**Finding the thickness of a film with (11-20) faces that gives ZnBeO2 (P3m1) a chosen minimum direct gap**

Using PBE in Quantum ESPRESSO 7.5, we look for the thickness of a film with (11-20) faces that gives ZnBeO2 (P3m1) a minimum direct gap of 2.475 eV, within 0.010 eV. For this question the available settings are 4.5, 5.9, 7.4 and 8.9 Å, and the answer must be drawn from among them.

At 5.9 Å, the starting point, the result is 2.571 eV. That lies above the target, but from one point we cannot yet tell the direction. A second run at 7.4 Å gives 2.469 eV. With this result inside the tolerance, the search is complete. It took two runs.